Finding the biaxial strain in the (110) plane at which InAg (P4/mmm) reaches a target density

We sought the biaxial strain in the (110) plane at which the density of InAg (P4/mmm) reaches 8.94 g/cm³, within 0.01 g/cm³, using r2SCAN calculations in GPAW 26.7.0. Only the settings 0, +1, +2 and +3 % are accessible in the present set of runs.

Our initial setting of 0 % gives 9.09 g/cm³.

At this stage the result was too high. It is known that stretching a crystal usually lowers its density, so +1 % was chosen next, giving 9.00 g/cm³.

At +2 %, the setting closest to the linear estimate of +1.7 %, the result is 8.94 g/cm³.

No further settings were tried, as this value falls within the tolerance. The search thus required three runs.